Finding the biaxial strain in the (111) plane that gives Co3O4 (Fd-3m) a chosen volume per atom

This section searches for the biaxial strain in the (111) plane that brings the volume per atom of Co3O4 (Fd-3m) to 8.873 Å³, to within 0.010 Å³, using PBEsol calculations in VASP. Only the settings -2.25, -1.5, -0.75 and 0 % are available for runs.

Starting at −0.75 %, the calculation gives 9.011 Å³. It is known that stretching a crystal usually gives it more volume. As the value obtained so far is too high, the search moves to −1.5 %, and the result there is 8.943 Å³. Drawing a straight line through the two latest points puts the target at roughly −2.27 %. At −2.25 %, the nearest available setting, the result is 8.876 Å³. This is within the tolerance of the target, so the search ends after three runs.